The target is a Debye temperature of 145.6 K, within 10.0 K, among 8 crystals that contain bismuth. Calculations with MACE-MPA-0 in MACE 0.3.16 were done for one candidate at a time.

The volume per atom of each candidate is already known from earlier calculations and is listed in the table below.

| candidate | structure | volume per atom (Å³) |
|---|---|---|
| Be2GeSnBi4 | I-4 | 29.59 |
| ScRuBi2O6 | P4/mmm | 13.15 |
| CsLiBi2O6 | R3 | 15.69 |
| Sc2AlBiO6 | R-3 | 12.64 |
| Sc3BiO6 | R32 | 13.10 |
| NiSiBi2O6 | R3 | 11.60 |
| CdBiS2I | C2/m | 28.41 |
| BiSbO4 | Cmmm | 14.74 |

In earlier results for crystals that contain bismuth, the volume per atom and the Debye temperature mostly move in opposite directions, with a larger volume per atom going with a lower Debye temperature, and this guided the choice.

The first candidate is NiSiBi2O6, and its Debye temperature comes out as 394.6 K.

As this is too high, a crystal with a larger volume per atom was needed, and Be2GeSnBi4, at 29.59 Å³, gives 141.9 K.

This is within the tolerance, so this crystal is the one that was being looked for.